# Films that contain titanium: selection by electron affinity

Calculations with r2SCAN in the unnamed plane-wave code are made for one candidate at a time to find which of 10 films that contain titanium has an electron affinity of 3.147 eV to within 0.100 eV. Table of band gaps for all candidates, taken from earlier calculations:

```
candidate,crystal structure,film,band gap (eV)
HfTiO4(001),P2/c,5.1 Å,3.33
Sr2TiO4(100),I4/mmm,7.7 Å,2.71
TiO2(110),Pbcn,10.5 Å,3.03
ZrTiO4(100),Pmn2_1,3.9 Å,4.70
ZrTi3O8(010),Cmmm,9.8 Å,1.90
K2TiF6(10-10),P-3m1,9.9 Å,5.45
TiGeO4(010),Cmmm,12.9 Å,1.80
TiS2(110),Pca2_1,12.7 Å,0.76
SrZrTiPbO6(100),I-4,11.4 Å,2.89
TiPtGe(110),half-Heusler,4.2 Å,0.23
```

Guiding rule, from earlier results for films that contain titanium: the band gap and the electron affinity mostly move in opposite directions, so a larger band gap points to a smaller electron affinity.

ZrTi3O8(010) is calculated first and gives 5.464 eV.

Above target. The next candidate, ZrTiO4(100), has a larger band gap of 4.70 eV and returns 3.192 eV.

The value agrees with 3.147 eV within tolerance, which identifies this crystal as the one being searched for.